I want to find the biaxial strain in the (001) plane at which the density of Cu5Ag3O4 (Cm) reaches 6.96 g/cm³, within 0.01 g/cm³, using PBEsol calculations in VASP. I can only run the calculations at -1.5, 0, +1.5 and +3 %.

The first run, at 0 %, gives 6.92 g/cm³.

Result is too low. From physics, stretching a crystal usually lowers its density. Next I ran -1.5 %, and it gave 6.96 g/cm³.

That matches 6.96 g/cm³ within tolerance. Done.